**Tuning the volume per atom of BeCdHgTe3 (P3m1) by strain along [1-100] under uniaxial stress**

It is to be determined at which strain along [1-100] under uniaxial stress the volume per atom of BeCdHgTe3 (P3m1) reaches 31.741 Å³, within 0.020 Å³. This is answered by calculations with PBE in GPAW. The available settings are limited to -1.5, -0.75, 0, +0.75 and +1.5 %, and no runs are possible at other values.

The search is started at 0 %, where 31.589 Å³ is found.
So far the result is too low. It is known that stretching a crystal usually gives it more volume. The search is therefore moved to +1.5 %, and 31.776 Å³ is obtained.
Since the results at 0 % and +1.5 % bracket the target, a run at +0.75 % is carried out next and yields 31.683 Å³.
The target of 31.741 Å³ is bracketed by the results for +0.75 % and +1.5 %, two adjacent settings, and no further setting can be tried. Since neither result is within the tolerance, the search is ended without a match. The closest result, 31.776 Å³, belongs to +1.5 %. Interpolating linearly gives about +1.22 % for the target.